Goal: the biaxial strain in the (001) plane where InTe2 (P-3m1)'s mean nearest-neighbour distance comes to 3.0136 Å, within 0.0020 Å. Calculations are done with PBE in GPAW 26.7.0. We can run the calculation at -2, -1, 0, +1 and +2 % only.

The first run is at 0 %. It gives 3.0231 Å. At this point the value is too high. The next setting follows from a known fact: stretching a crystal usually moves its atoms apart. So we take -1 %. This gives 3.0122 Å. This is within the tolerance. The search ends.